The biaxial strain in the (001) plane is sought at which Pd2Si (antifluorite) has a density of states near the Fermi level of 0.53 states/eV per atom within 0.01 states/eV per atom. Each run is a PBEsol calculation in Quantum ESPRESSO. The accessible settings are limited to 0, +0.5, +1 and +1.5 %.

Starting at +1.5 % gives 0.46 states/eV per atom. Since the first run, at an extreme setting, came out too low, only the settings on one side remain. Setting +1 % follows and gives 0.48 states/eV per atom. By a straight line through the last two results, the target lies at about -0.25 %. Run at the nearest setting, 0 %: 0.58 states/eV per atom. A linear estimate from the last two runs puts the target near +0.50 %. The closest setting available is +0.5 %, which gives 0.53 states/eV per atom. The result is within the tolerance, so the search stops here, after four runs.